For MgO (rock salt), I'm looking for the biaxial strain in the (110) plane that gives a band gap of 4.2 eV ± 0.1 eV, using PBEsol in Quantum ESPRESSO 7.5. For this check, the available settings are 0, +1.2, +2.4 and +3.6 %, so the answer has to come from one of those.

Run 1 at 0 % comes out at 4.7 eV.

First run: an extreme setting, and the value is too high. There is nothing further out in that direction, so the search moves the other way. +1.2 % gives 4.4 eV.

A linear estimate gives about +2.0 %. The closest available setting is +2.4 %, with 4.2 eV.

Good enough. The search ends here, after three runs in total.